Here's the question. We have 10 crystals that contain strontium. Which one has a formation energy of -2.1782 eV/atom, within 0.0800 eV/atom? We calculate the formation energy with r2SCAN in the unnamed plane-wave code, one candidate at a time. The table below shows the volume per atom for each candidate. We have these from earlier calculations.

```
candidate	structure	volume per atom (Å³)
Sr3Si2P4	C2/c	25.144
Sr2SiGeN4	I-4	13.710
NaSrInHg	P4/mmm	29.089
SrMnPF	P4/nmm	18.275
SrSc2TiO6	P4/mmm	12.509
SrCuP	P6_3/mmc	20.694
BaSrTi2O6	P4mm	12.448
Ba2Sr2P2O	I4/mmm	28.519
Sr2AgSbO6	I4/m	13.437
Sr2CaMgCu4P4	C2/m	18.698
```

For crystals that contain strontium, a larger volume per atom mostly goes with a higher formation energy. That is what earlier results show. So it guides our choice. For NaSrInHg, the formation energy is -0.3644 eV/atom. That's our starting point. That's above the target. We go for a smaller volume per atom: SrMnPF, with 18.275 Å³. Result: -2.1282 eV/atom. So this is the crystal we were looking for.